### SiO2 (P3_221): setting the minimum direct gap by biaxial strain in the (0001) plane

We look for the biaxial strain in the (0001) plane that brings the minimum direct gap of SiO2 (P3_221) to 6.15 eV (tolerance 0.01 eV), calculating with PBE in ABINIT. The geometries used here were relaxed with PBEsol in a separate step. Runs are only possible at the settings -2.4, -1.2, 0, +1.2 and +2.4 %.

Starting at -1.2 %, the result is 6.12 eV. This falls short of the target. A run at 0 % is needed to see which way to go, and it yields 6.08 eV.

A linear estimate from the last two points puts the target near -2.1 %. We run at -2.4 %, the closest setting, and get 6.15 eV. This is within the tolerance, so the search ends.